**Band gap of AlAsO4 (I-4) as a function of share of As replaced by P, and where it meets the target**

We want to know at which share of As replaced by P the band gap of AlAsO4 (I-4) comes to 4.40 eV, give or take 0.04 eV. The calculations were done with PBEsol in VASP. I should say that runs are possible at 0, 25, 50, 75 and 100 % and at nothing in between.

At 25 %, the first calculation gave 4.47 eV. That is too high, and from one run alone it isn't clear which way to go, so the second run was at 50 %. It gave 4.66 eV. Since the last step took the result further from the target, the next run was at 0 %, in the opposite direction. It gave 4.38 eV. This result is close enough to 4.40 eV, so no further runs are needed. The search took three runs in total.